### Finding the pressure that gives Si5SnC6 (P3m1) the wanted change in volume per atom

Goal: the pressure that brings the change in volume per atom of Si5SnC6 (P3m1) to −1.4 %, within 0.1 %. Each run is a calculation with PBEsol in VASP 6.6.1. The calculations can be set up at 1.5, 3, 4.5 and 6 GPa, and at no other settings.

At 4.5 GPa the result is −2.1 %. That is too low. With one run it is not yet clear which way to go, so a second run is made at 6 GPa. It gives −2.8 %.

A straight line through the last two runs reaches the target at about 3.0 GPa. The nearest available setting is 3 GPa, which gives −1.4 %. The result is within the tolerance, so no further runs are needed. The search took three runs in total.

The table below lists all runs described above, in the order in which they were made.

```
pressure (GPa)  change in volume (%)
4.5                             −2.1
6                               −2.8
3                               −1.4
```